This section searches for the number of layers that gives GeSe (Pnma) a minimum direct gap of 1.039 eV, with a tolerance of 0.010 eV. All runs use rev-vdW-DF2, as implemented in Quantum ESPRESSO. The available settings are limited to 1, 2, 3 and 4 layers.

The search begins at 1 layer, with a result of 1.142 eV. Settings on only one side remain after the first run, at an extreme setting, returned a value that is too high. Running 2 layers next gives 1.044 eV. This meets the target of 1.039 eV within the tolerance, and no further runs are needed.